This section looks for the biaxial strain in the (110) plane that gives Mg2ZnCdSe4 (P4/mmm) a volume per atom of 20.662 Å³, allowing a tolerance of 0.030 Å³. The calculations were carried out with r2SCAN in the unnamed plane-wave code. In practice, runs were possible at the following settings and no others: -2.25, -1.5, -0.75 and 0 %.

A first run was made at 0 %, and the result is 20.850 Å³. It is known that stretching a crystal usually gives it more volume. As the result up to this point was too high, this pointed towards -0.75 %, which gave 20.645 Å³. This lies close enough to the target of 20.662 Å³, and the search was therefore stopped after two runs. If the runs are interpolated, a value of exactly 20.662 Å³ would occur at roughly -0.688 %.